I ran MACE-MPA-0 in MACE to find the pressure at which AlGaIn4As6 (Cm) reaches a change in volume per atom of −3.2 %. The tolerance was 0.2 %. Any run would have to use one of 1, 2, 3 and 4 GPa.

Starting at 3 GPa, I got −4.7 %. That is too low. One run doesn't show which way to go, so I made a second one at 4 GPa. It gives −6.0 %. A linear estimate through the last two runs points to about 1.8 GPa. 2 GPa is the nearest setting available, and it gives −3.2 %. So the answer is 2 GPa, where the result is −3.2 %. The search took three runs.